Screening crystals of space group Ima2 for a target band gap

Which of 10 crystals of space group Ima2 has a band gap of 3.429 eV, within 0.200 eV? The band gap is calculated with HSE06@PBE in GPAW, one candidate at a time. The calculations use structures relaxed previously with r2SCAN.

The candidates and their known mean atomic mass:

```
candidate	mean atomic mass (u)
GeSnN2	54.8
HfSiO4	45.1
CdSnTeSe	109.4
SiGeO4	27.5
CdZnS2	60.5
Lu2SO2	82.8
Sr2In2O5	53.9
Cd2TeSe	107.8
In2TeO	93.3
MgSnTeSe	87.4
```

The mean atomic mass serves as a guide here, since earlier results for crystals of space group Ima2 show that a higher mean atomic mass mostly comes with a smaller band gap.

1. The calculation for HfSiO4, the first candidate, yields 6.132 eV.
2. Since that is too high, Lu2SO2, with a higher mean atomic mass of 82.8 u, is next. Result: 3.297 eV.

That is the crystal sought. Search complete after two runs.